Screening of crystals that contain magnesium for a target band gap

Which of 10 crystals that contain magnesium has a band gap of 0.933 eV, within 0.100 eV, is determined by calculating the band gap for one candidate at a time with PBE in FLEUR. The geometries used here were obtained from an earlier relaxation with PBEsol. Values of mean atomic mass, already known, are tabulated for the candidates below.

```
candidate         structure  mean atomic mass (u)
MgHgTeSe               P3m1                   108
MgAgF3     cubic perovskite                    38
MgTiBi2S6                R3                    68
MgCdGe2P4               I-4                    51
KMgSb                P4/nmm                    62
Mg2SeS                 P3m1                    40
MgHgS2               P6_3mc                    72
Mg4SO3                Pm-3m                    22
LiNdMgHg              F-43m                    94
Mg3ZnSe4               R-3m                    57
```

For crystals that contain magnesium, earlier results indicate that the band gap is mostly smaller where the mean atomic mass is higher. Candidates are chosen accordingly.

Calculation of the first candidate, Mg2SeS, yields 2.886 eV. With the result too high, MgHgS2 is calculated next, as its mean atomic mass of 72 u is higher. The value obtained is 0.805 eV. A straight-line estimate through the last two results gives a mean atomic mass of about 70 u. The nearest remaining candidate, MgTiBi2S6 at 68 u, yields 0.847 eV. This is the crystal that was looked for. The search is concluded after three runs.